The question is which biaxial strain in the (001) plane gives HfO2 (Pca2_1) a strain normal to the plane of -0.9 %, within 0.1 %. It was answered by calculations with PET-OMAD-S in UPET. Bear in mind that we can only look at -1.5, -0.75, +0.75 and +1.5 %, since those are the settings for which runs can be done here.

At -0.75 %, the starting point, the result is 0.5 %. The value so far is too high. Since a crystal that is stretched in a plane usually gets thinner across it, the next setting to try is +0.75 %, which gives -0.5 %. A straight-line estimate through the last two runs lands at about +1.35 %. Since +1.5 % is the nearest available setting, that was run next, giving -0.9 %. This is within the tolerance of the target, so the search stops here after three runs.